Here the biaxial strain in the (100) plane is varied until the mean nearest-neighbour distance of TaWN2 (Pmm2) comes to 2.193 Å, allowing 0.002 Å either way. Each run is a rev-vdW-DF2 calculation in CP2K 2026.2. Of all the settings one might want, only -3, -1.5, 0, +1.5 and +3 % can actually be computed.

At 0 % the result is 2.205 Å. The value so far is too high. Since stretching a crystal usually moves its atoms apart, the next setting to try is −1.5 %, which gives 2.193 Å. That falls within the tolerance around the target, which ends the search.